This entry records a search over biaxial strain in the (0001) plane for HfS2 (CdI2 type). The target is a band gap of 0.83 eV, within 0.01 eV, and each run is a PBE+D3(BJ) calculation in VASP. The available runs cover -1.5, -1, -0.5 and 0 % and nothing in between.

Starting at -1.5 %, I obtain 0.77 eV. My first run used a setting at one end of the available range, and the value came out too low. That left only the settings on one side. I ran -0.5 % next, and it gave 0.83 eV. This lies close enough to the target of 0.83 eV, and I stopped after two runs.